Here we search for the strain along [001] under uniaxial stress that brings the volume per atom of Al2CoRu (P4/mmm) to 12.792 Å³, to within 0.010 Å³. Each trial is a calculation with PBE in VASP. Only -3, -1.5, 0, +1.5 and +3 % are available as settings for the runs, and any answer must be chosen from among them.

A first run at +1.5 % gives us 12.727 Å³. With a value that is too low, we can use what physics tells us to pick the next setting. In this case stretching a crystal usually gives it more volume, which points toward +3 %, and that setting gives 12.799 Å³. The run at +3 % gives 12.799 Å³, which meets the target, and the search ends here after two runs. Interpolating between the calculated points, we estimate that the value would be exactly 12.792 Å³ at roughly +2.85 %.